# Search of crystals that contain indium for a given isotopically pure lattice thermal conductivity at 300 K

This search looks for a crystal among 10 crystals that contain indium whose isotopically pure lattice thermal conductivity at 300 K comes to 48 W/(m K), to within 1 W/(m K). Each is calculated in turn with r2SCAN in the unnamed plane-wave code. Available beforehand: mean atomic mass for every candidate.

```
candidate           mean atomic mass (u)
AlIn4Sb5 (R3m)                       110
In6Sb5P (Pmm2)                       111
Al2In2As3P (Amm2)                     67
AlIn4N5 (R3m)                         56
AlIn4P5 (R3m)                         64
Al5InSb6 (P3m1)                       82
GaIn3Sb4 (Pmm2)                      113
Al3GaIn2As6 (P3m1)                    69
Al2In2BiP3 (Amm2)                     73
AlIn4As5 (R3m)                        86
```

For crystals that contain indium, a higher mean atomic mass has mostly gone with a lower isotopically pure lattice thermal conductivity at 300 K in earlier results. That trend steers the selection. Starting point Al3GaIn2As6, result 21 W/(m K). Result too low. Next candidate AlIn4N5, mean atomic mass 56 u, lower than before. Result 48 W/(m K). That matches the target of 48 W/(m K), so this crystal is the answer. Search closed after two runs.